### Tuning Al3As2P (P3m1) to a set volume per atom through the pressure

This entry searches for the pressure at which Al3As2P (P3m1) has a volume per atom of 21.595 Å³, within 0.050 Å³. All runs use r2SCAN+D3(BJ) in GPAW. Runs are available only at 0, 1, 2, 3 and 4 GPa.

The first run is at 0 GPa. It gives 21.846 Å³. The value is too high, and pressure lowers the volume per atom. So 2 GPa comes next. It gives 21.350 Å³. A straight line through the last two runs reaches the target at about 1.0 GPa. The nearest setting available is 1 GPa. It gives 21.591 Å³. This is within the tolerance. The search ends.

Runs, in the order made:

```
pressure (GPa)  volume per atom (Å³)
0                             21.846
2                             21.350
1                             21.591
```